Calculations with PBEsol in VASP are used to determine the strain along [11-20] under uniaxial stress at which the band gap of TiGeO4 (P-3m1) equals 3.030 eV, within 0.010 eV. Runs can be performed at 0, +0.75, +1.5 and +2.25 %, and at no other setting.

Run 1 is made at 0 % and gives 3.095 eV. The first run used the extreme setting at one end of the available range, and its value was already too high. Only settings on one side of it could therefore bring the value down, and the next run used +1.5 %, which gave 2.967 eV. From a straight line through the two latest runs, the target lies at about +0.76 %. The nearest setting available is +0.75 %. It gives 3.033 eV. The result agrees with the target of 3.030 eV within the tolerance, so no further runs were made.